Which of 15 crystals of space group Cm has a volume per atom of 12.509 Å³, within 0.800 Å³? To answer this, the volume per atom is computed with LDA, using SIESTA 5.4.2, for one candidate at a time. Before the search, the mean atomic mass of all candidates is known. The values are given below.

```
candidate      mean atomic mass (u)
MgZnSi2O6                      24.2
AlIn3B2As6                     70.2
GaInTeSe                       97.8
NbW2CN2                        83.4
Cd4TeS3                        84.2
Ga4AsN3                        49.5
CdPbTe2                       143.7
Nb2W2TeSe7                    102.8
Hf2SeS3                        88.7
Al3Ga3SbAs3P2                  58.2
GaInSb2                       107.0
TaNbMo2As8                     88.8
In5As3P2                       86.1
Ga2In4Sb3P3                    88.1
Al4AsN3                        28.1
```

Earlier results for crystals of space group Cm indicate that the mean atomic mass and the volume per atom mostly rise together. Candidates with a higher mean atomic mass are therefore expected to have a larger volume per atom.

The first candidate is Nb2W2TeSe7, whose volume per atom comes out as 20.875 Å³.

Because the last result is too high, the search moves to a crystal with a lower mean atomic mass, namely AlIn3B2As6 (70.2 u). The result is 21.785 Å³.

The value for AlIn3B2As6 runs against the expected trend and lies further from the target. Other factors besides the mean atomic mass play a part, and the search continues. Because the last result is too high, the search moves to a crystal with a lower mean atomic mass, namely MgZnSi2O6 (24.2 u). The result is 9.773 Å³.

From the last two results, a linear estimate puts the target at a mean atomic mass of about 34.7 u. The best match among the remaining candidates is Al4AsN3, with 28.1 u. It gives 12.789 Å³.

This crystal meets the target of 12.509 Å³ within the tolerance, and the search ends after four runs.